Finding the pressure at which Sc3AlGa2N6 (Cm) reaches a target effective hole mass

At which pressure the effective hole mass of Sc3AlGa2N6 (Cm) comes to 0.581 mₑ, within 0.005 mₑ, is settled here by calculations with PBE in the unnamed code. Within this work, runs are possible at 0, 4, 8, 12 and 16 GPa and at no other settings.

At 0 GPa, the first run yields 0.818 mₑ. A value that is too high at an end of the range leaves just one direction to go. So the search moves to 4 GPa. This run gives 0.602 mₑ.

Moving on in the same direction, the next run is at 12 GPa and gives 0.570 mₑ. Drawing a straight line through the last two results puts the target at about 9.2 GPa, so the next run is at 8 GPa, the nearest setting available. It gives 0.583 mₑ. Here the tolerance is met, and the search stops after four runs in total.